A search of crystals of space group Cm for a target volume per atom

The task is to find, among 11 crystals of space group Cm, a crystal whose volume per atom is 17.3 Å³, allowing a deviation of 0.7 Å³. We calculate the candidates one after another with PBE in GPAW.

Before we begin, we collect the known values of mean atomic mass for all candidates in a table.

| candidate | mean atomic mass (u) |
|---|---|
| Al8Si3C3 | 24.0 |
| VMn2PO7 | 27.6 |
| TaNb2VC2 | 73.6 |
| Pb2TeSe | 155.2 |
| Si6Ge2SnC3 | 39.0 |
| Ge2BiSbTeSe4 | 102.2 |
| Ta3Ge3SnC | 111.4 |
| TiMoH | 48.3 |
| Si2Ge5Sn5 | 84.4 |
| ZrSiC2 | 35.8 |
| Ta2AsP | 116.9 |

Within crystals of space group Cm, earlier results show that the volume per atom is mostly larger when the mean atomic mass is higher. This observation guides the choice that follows.

1. The first candidate is Pb2TeSe, with a calculated volume per atom of 33.7 Å³.
2. Since the value is too high, the next candidate should have a lower mean atomic mass. We take TiMoH (48.3 u) and find 11.5 Å³.
3. If we draw a straight line through the last two results, we expect the target near a mean atomic mass of 76.2 u. The closest remaining crystal is TaNb2VC2 (73.6 u), which yields 13.4 Å³.
4. Assuming a straight line through the two most recent points, the target should correspond to a mean atomic mass of about 125.5 u. We therefore calculate Ta2AsP, whose mean atomic mass of 116.9 u is closest, and obtain 16.8 Å³.

This is the crystal we were looking for, and the search ends here after four runs.